At what biaxial strain in the (0001) plane is the band gap of ZnCdSeS (P3m1) 0.441 eV, to within 0.005 eV? We find out with LDA calculations in VASP. Runs are possible only at -2.25, -1.5, -0.75 and 0 %.

Starting at 0 %, the calculation returns 0.546 eV.

The first run uses the setting at one end of the range and gives a value that is too high. Only settings on one side remain, so −1.5 % comes next. It gives 0.481 eV.

A straight line through the last two runs reaches the target near −2.42 %. The nearest available setting is −2.25 %, which gives 0.439 eV.

The target of 0.441 eV is reached at −2.25 %, where the value is 0.439 eV.